Finding a match in change in volume per atom among point defects in crystals that contain tungsten

Here's a search through 10 point defects in crystals that contain tungsten for a change in volume per atom of -0.794 % (tolerance 0.100 %). Each change in volume per atom is a SevenNet-l3i5+D3(BJ) calculation in SevenNet 0.13.0, done one candidate at a time.

From earlier calculations we already know the distance to the site's neighbours of every candidate:

| candidate | crystal structure | defect | mean distance to neighbours (Å) |
|---|---|---|---|
| WSeS | P3m1 | 25% As | 2.541 |
| WMo3S8 | Pmm2 | Sb-doped, cell of 24 atoms | 2.719 |
| WMoTe2S2 | P3m1 | Sb-doped, cell of 24 atoms | 2.751 |
| WMoTeS3 | P3m1 | As-doped, cell of 24 atoms | 2.565 |
| W2Mo2Se7S | Pm | As-doped, cell of 24 atoms | 2.542 |
| WTeSe | P3m1 | 25% Bi | 2.855 |
| WMoSe4 | P-6m2 | Sb-doped, cell of 24 atoms | 2.714 |
| W4Te3Se5 | P3m1 | I-doped, cell of 36 atoms | 2.724 |
| W2Mo2Te3S5 | P3m1 | Bi-doped, cell of 36 atoms | 3.106 |
| WSe2 | P6_3/mmc | Cl-doped, cell of 24 atoms | 2.512 |

Among point defects in crystals that contain tungsten, the earlier data show distance to the site's neighbours and change in volume per atom mostly rising together: a larger distance to the site's neighbours usually means a larger change in volume per atom. The choice of candidates follows that.

First up: Sb-doped WMo3S8, with a change in volume per atom of 2.052 %. Too high. Moving to a smaller distance to the site's neighbours, the next candidate is WSeS with 25% As (2.541 Å), which gives -0.661 %. Since the result is above the target, I picked a crystal with a smaller distance to the site's neighbours, Cl-doped WSe2 with 2.512 Å, and got -0.702 %. It's within the tolerance, so this is the one. Total: three runs.